Using PET-OMAD-S in UPET, we search for the pressure at which the lattice parameter a of VW2Si6 (Immm) equals 3.102 Å within 0.004 Å. At present, runs can be done only at 0, 4, 8, 12 and 16 GPa.

We start at 0 GPa and obtain 3.180 Å.

It is known that pressure usually shortens the lattice parameters. With the value too high, the next setting is 8 GPa, and it gives 3.138 Å.

A linear estimate from the last two runs puts the target near 14.9 GPa. We run at 16 GPa, the closest available setting, and get 3.103 Å.

This is close enough to the target, and the search ends after three runs.